# Reaching a wanted mean nearest-neighbour distance in ScAlInN3 (P3m1): a scan of the biaxial strain in the (0001) plane

Calculations with PBEsol in VASP 6.6.1 are used to find the biaxial strain in the (0001) plane at which ScAlInN3 (P3m1) has a mean nearest-neighbour distance of 2.20 Å, to within 0.01 Å. The choice is limited to -1, 0, +1 and +2 %, because runs were possible only at these settings.

At −1 %, the first calculation gives 2.16 Å. Up to this point the value was too low. It is known that stretching a crystal usually moves its atoms apart, so the search moved to +1 % and obtained 2.18 Å. The value approached the target but did not reach it, so +2 % is tried next and gives 2.20 Å. The difference from the target is within the tolerance, and the search was complete after three runs.